The question is at what pressure the mean nearest-neighbour distance of TiTaNbN3 (P3m1) equals 2.1501 Å, give or take 0.0009 Å. Each run is an r2SCAN calculation in VASP. Only a fixed set of settings can be run here: 0, 3, 6 and 9 GPa.

At 0 GPa, the result is 2.1568 Å. So far the result is too high. We know that pressure usually brings the atoms closer together. That points to 6 GPa, which gives 2.1441 Å.

Drawing a straight line through the last two results gives roughly 3.2 GPa. The nearest setting we can use is 3 GPa, and it gives 2.1503 Å. This meets the target, and we stop.